Pressure as a control of the lattice parameter c in ZrSi3O8 (R3m)

The aim is the pressure that brings the lattice parameter c of ZrSi3O8 (R3m) to 27.8477 Å within 0.0040 Å. The calculations use PET-OMAD-S+D3(BJ) in UPET. Calculations are available only at 0, 0.5, 1, 1.5 and 2 GPa.

We begin at 1.5 GPa, which gives 27.8234 Å.

The value so far is too low. Since pressure usually shortens the lattice parameters, the next run used 1 GPa, which gave 27.8453 Å. The result meets the target of 27.8477 Å within the tolerance, ending the search after two runs.